### Finding a crystal with a given maximum zone-centre phonon frequency without LO shift among crystals of two elements

Below, 14 crystals of two elements are examined one at a time until one has a maximum zone-centre phonon frequency without LO shift within 30.00 cm⁻¹ of 510.51 cm⁻¹. Each maximum zone-centre phonon frequency without LO shift is calculated with GFN1-xTB in tblite 0.8.0.

The table below lists the volume per atom of each candidate, taken from earlier calculations.

| candidate | volume per atom (Å³) |
|---|---|
| GeSn9 (R3m) | 33.12 |
| BeSe (zinc blende) | 17.01 |
| SiC (Pmma) | 11.56 |
| AlP (zinc blende) | 21.50 |
| Ge7C (P-43m) | 21.26 |
| SiC (P-6m2) | 11.66 |
| Ge4C (Imma) | 19.46 |
| Si5Sn3 (P-4m2) | 25.68 |
| Si9Sn (I-4) | 22.70 |
| Ge9Sn (Imm2) | 24.99 |
| CuCl (zinc blende) | 20.89 |
| Si4Sn (R3m) | 23.69 |
| Si3Ge (R3m) | 22.53 |
| NiC6 (P6/mmm) | 8.63 |

Among crystals of two elements, a larger volume per atom has mostly gone with a lower maximum zone-centre phonon frequency without LO shift in earlier results. We use this to pick the next candidate. Starting with BeSe, we obtain 553.27 cm⁻¹. The value is too high, which points to a larger volume per atom. The next choice, Ge4C at 19.46 Å³, yields 514.34 cm⁻¹. That matches the target of 510.51 cm⁻¹, so this crystal is the one sought.